### Finding the biaxial strain in the (001) plane that gives SiGeSn2O8 (Cmm2) a wanted band gap

At which biaxial strain in the (001) plane does the band gap of SiGeSn2O8 (Cmm2) reach 2.77 eV, within 0.01 eV? To answer this, calculations with mBJ in VASP 6.6.1 are run at several settings. Before these calculations, the crystal structures had been relaxed with a different method, namely PBE. A run is possible at each of -1, 0, +1 and +2 %, and these are the only settings we can use.

Starting at +1 %, we obtain 2.81 eV. Because the value exceeds the target and one point alone does not reveal the trend, we add a run at +2 %, which yields 2.76 eV.

The result is close enough to the target value of 2.77 eV to fall within the tolerance, and the search is complete after two runs. If we interpolate between the calculated points, the value of exactly 2.77 eV corresponds to roughly +1.80 %.